### Finding a wanted formation energy among crystals that contain lead

This section searches 10 crystals that contain lead for a crystal with a formation energy of -0.25 eV/atom, allowing a deviation of 0.06 eV/atom. Calculations with PET-OMat-S+D3(BJ) in UPET 0.3.1 are carried out for one candidate after another.

Values of the mean nearest-neighbour distance for the candidates are known from earlier calculations and are collected below.

| candidate | structure | mean nearest-neighbour distance (Å) |
|---|---|---|
| Mg2PbI3Br3 | Pm | 2.879 |
| K4PbTeC | R3m | 2.947 |
| Cs4SnPb3Br12 | Im-3m | 3.185 |
| Mg2SiPbP4 | I-4 | 2.360 |
| Rb2SnPbCl6 | P4/mmm | 3.008 |
| MgPb3I8 | P2/m | 3.103 |
| Mg3PbSe4 | P-43m | 2.628 |
| SnPbAs2 | R3m | 2.672 |
| TiCu2PbSe4 | I-4 | 2.472 |
| Si3PbC4 | P3m1 | 1.910 |

The choice is guided by earlier results for crystals that contain lead, in which a larger mean nearest-neighbour distance was mostly accompanied by a lower formation energy.

Starting with TiCu2PbSe4, the search obtains a formation energy of -0.42 eV/atom. The value falls short of the target. The next choice is Mg2SiPbP4, which has a smaller mean nearest-neighbour distance of 2.360 Å, and the calculation gives -0.24 eV/atom. Since this result is within the tolerance of the target value, the search among the candidates is complete.